Dependence of the band gap of SrCaSn2O6 (Fm-3m) on pressure

Calculations with PBE in Quantum ESPRESSO were used to establish at which pressure the band gap of SrCaSn2O6 (Fm-3m) comes to 1.581 eV, with a tolerance of 0.030 eV. These calculations start from structures relaxed with a different method, r2SCAN. Of all conceivable settings, runs are possible only at 0, 2.5, 5 and 7.5 GPa.

An initial calculation at 5 GPa resulted in 1.956 eV.

The value exceeds the target, and with a single point the direction of change is unknown. A second calculation at 0 GPa gave 1.585 eV. The target of 1.581 eV is thereby met within the tolerance, and the search was stopped.